# Screening crystals that contain mercury by band gap

One at a time, 14 crystals that contain mercury are calculated with mBJ in VASP until one has a band gap of 1.02 eV, within 0.08 eV. The structures used here were relaxed in advance at the PBEsol level. Known in advance for every candidate is its mean atomic mass, given here.

| candidate | mean atomic mass (u) |
|---|---|
| Zn2CdHg7Te10 (P1) | 146 |
| NaHgSb (P6_3/mmc) | 115 |
| Zn3Hg3Te5Se (P31m) | 126 |
| MgZn3Hg2S6 (Cm) | 68 |
| ZrHgCO (P3m1) | 80 |
| Zn3Hg3TeSe5 (P31m) | 110 |
| Lu4MgHgS8 (F-43m) | 84 |
| Cd2HgTe2Se (Imm2) | 127 |
| GaInHgTe4 (I-4) | 128 |
| MgZn3Hg2Te6 (Cm) | 116 |
| Hg4Se3S (P-43m) | 134 |
| Mg3Zn2HgO6 (C2) | 42 |
| Al3InHg2Se8 (C2) | 88 |
| ZnHg3Te4 (P-43m) | 147 |

Among crystals that contain mercury, a higher mean atomic mass has mostly gone with a smaller band gap in earlier results. The search uses this as a guide, within crystals that contain mercury.

For Al3InHg2Se8, the first candidate, the band gap is 2.14 eV.

Too high. The next candidate should have a higher mean atomic mass, so Hg4Se3S (134 u) is tried. It gives 0.19 eV.

Joining the last two points with a straight line gives a mean atomic mass near 114 u. NaHgSb, with 115 u, is nearest among the rest and gives 0.00 eV.

This breaks the rule of thumb, as NaHgSb lies further from the target. Mean atomic mass is not everything, so the search carries on. Since the value is too low, Zn3Hg3TeSe5 is chosen for its lower mean atomic mass of 110 u. Its result is 1.01 eV.

The crystal matches the target of 1.02 eV, so no further crystals need checking.